The goal is to find, among 9 crystals of space group I-42m that contain oxygen, one with a band gap of 2.43 eV to within 0.08 eV. We compute the band gap candidate by candidate, using PBEsol in CP2K. Just so it's clear where the structures come from, they had been relaxed with r2SCAN beforehand, not with the method used for these values.

For every candidate, we already know the mean atomic mass, listed here:

| candidate | mean atomic mass (u) |
|---|---|
| SrCaHf2O6 | 58 |
| LaGa2BiO6 | 58 |
| LaLuSc2O6 | 50 |
| BaHfAl2O6 | 47 |
| ZrHf3O8 | 63 |
| SrCaZr2O6 | 41 |
| LaLuGa2O6 | 55 |
| BaTiAl2O6 | 34 |
| SrCaTi2O6 | 32 |

Here is what guides the choice: among crystals of space group I-42m that contain oxygen, a higher mean atomic mass mostly goes with a larger band gap, going by earlier results.

Starting with SrCaHf2O6, we get a band gap of 4.23 eV. That is too high, so a crystal with a lower mean atomic mass comes next: BaTiAl2O6, with a mean atomic mass of 34 u. It gives 1.44 eV. A linear estimate from the last two results suggests a mean atomic mass of roughly 43 u. The nearest remaining candidate is SrCaZr2O6, with 41 u, and it gives 3.73 eV. So this is where the search ends up after three runs. From the results so far and the rule we used to steer it, the crystal we want should have a mean atomic mass between 34 u and 41 u, with 2.43 eV as the goal. None of the candidates we haven't tried yet falls inside that range. The closest result was for BaTiAl2O6, at 1.44 eV.